My goal was a density of 5.932 g/cm³ for Sr2Ti3PbO9 (P4/mmm), within 0.008 g/cm³, by adjusting the biaxial strain in the (001) plane. I did the calculations in VASP 6.6.1 at the PBE level. Any run I do has to be at one of -1, -0.5, 0, +0.5 and +1 %, as no other settings are possible.

At -0.5 %, the first result was 6.055 g/cm³.

The last result was too high, and since stretching a crystal usually lowers its density, 0 % was the sensible next setting. That run gave 6.016 g/cm³.

A straight line through the last two runs reaches the target at about +1.08 %. The nearest setting I could use was +1 %, and it gave 5.937 g/cm³.

This is close enough to 5.932 g/cm³, and the search ended with that run.